At which biaxial strain in the (100) plane does Cu3SbS4 (I-42m) reach a volume per atom of 18.92 Å³, within 0.01 Å³? We determine this by PBEsol calculations with Quantum ESPRESSO. No settings other than 0, +0.8, +1.6 and +2.4 % can be used for a run.

Run 1 is made at +2.4 %. Result: 19.20 Å³. Known from physics: stretching a crystal usually gives it more volume. With the current value too high, the search moves to +1.6 % and obtains 19.11 Å³. A straight line through the last two runs reaches the target at about -0.09 %. The nearest available setting is 0 %, which gives 18.92 Å³. Since this value is within the tolerance, we stop here, after three runs.